This section describes how I searched for the pressure at which the minimum direct gap of Ag2Se (Pn-3m) equals 1.632 eV within 0.004 eV, with calculations at the PW91 level in Elk 10.4.9. The structures used here are those obtained from an earlier relaxation with LDA. Only 0, 0.5, 1 and 1.5 GPa can be used as settings.

At 0 GPa, the first calculation yields 1.581 eV. The value from the first run, taken at an end of the range, was too low. The settings left to try all lie on the same side of it. Of these, 0.5 GPa is next, with a result of 1.607 eV. Drawing a straight line through the two most recent results puts the target at roughly 0.98 GPa. The nearest setting I can use is 1 GPa. It gives 1.634 eV. The value is within the tolerance, so the search was complete after three runs.